The question is which thickness of a film with (010) faces brings the surface energy of BaGa2As2 (P2_1/c) to 0.734 J/m², within 0.001 J/m². It is answered by PBE calculations carried out with VASP 6.6.1. Runs are available at 5.1, 10.1, 15.2 and 20.2 Å and at no intermediate or further settings.

A first run at 20.2 Å results in 0.736 J/m². The first run used a setting at one end of the available range, and the result was too high. Only settings on one side are therefore left, and 10.1 Å was run next. It gave 0.724 J/m².

The target lies between the results at 10.1 Å and 20.2 Å, so the next run is at 15.2 Å, between them. It gives 0.734 J/m². This is within the tolerance, so the search ends after three runs.